# Determination of the biaxial strain in the (001) plane that gave LaLuTa2O8 (C2) the wanted density

The objective was a density of 8.577 g/cm³ (tolerance 0.020 g/cm³) for LaLuTa2O8 (C2), adjusted through the biaxial strain in the (001) plane. Runs were done in UPET with PET-OMat-S+D3(BJ). No runs could be made outside the settings -1, 0, +1 and +2 %.

The search started at 0 %, which gave 8.730 g/cm³. It was known that stretching a crystal usually lowers its density. As the current value was too high, the search moved to +1 %, which gave 8.632 g/cm³.

By linear estimate from the two latest runs, the target lay near +1.6 %. The next run used +2 % and gave 8.537 g/cm³. Although 8.577 g/cm³ fell between the results for +1 % and +2 %, neither was within the tolerance, and these two settings were adjacent. The closest run was +2 %, which gave 8.537 g/cm³. By linear interpolation, the target corresponded to about +1.6 %.

The runs described above are listed below in the order in which they were carried out.

```
strain (%)  density (g/cm³)
0                     8.730
1                     8.632
2                     8.537
```